The task: among 14 crystals of space group Cm, find one whose mean nearest-neighbour distance is 2.35 Å, within 0.03 Å. We run r2SCAN in VASP for one crystal at a time.

We do not need to calculate the mean atomic mass. It is known for all candidates:

| candidate | mean atomic mass (u) |
|---|---|
| Ta2Nb4S15 | 57.8 |
| SiSnPbC | 91.5 |
| Cs4TeSe5 | 105.4 |
| Al2Co4SiGe3 | 53.6 |
| Al3Ga2P5 | 37.5 |
| WSiC2 | 59.0 |
| Al4Co2Pt | 60.1 |
| ScAl4Ga3N8 | 29.6 |
| Hg4Te3Se | 158.0 |
| GeSnSb2Se5 | 92.2 |
| Si4SnC5 | 29.1 |
| Mg3ZnSe4 | 56.8 |
| Si4GeSn2C3 | 45.8 |
| Cd4SeS3 | 78.1 |

Earlier results for crystals of space group Cm link the two properties: a higher mean atomic mass mostly comes with a larger mean nearest-neighbour distance. This holds for crystals of space group Cm, and we use it to guide the choice.

First candidate: Al4Co2Pt. Its mean nearest-neighbour distance is 2.48 Å.

The result is too high. We move to a lower mean atomic mass and take Si4GeSn2C3 (45.8 u). It gives 2.04 Å.

Draw a straight line through the last two results. It reaches the target near a mean atomic mass of 55.9 u. The closest remaining candidate is Mg3ZnSe4 (56.8 u), and it gives 2.51 Å.

A straight line through the last two results puts the target at a mean atomic mass of about 53.1 u. Of the crystals left, Al2Co4SiGe3 comes nearest, at 53.6 u. It gives 2.34 Å.

It meets the target within the tolerance. We have found our crystal.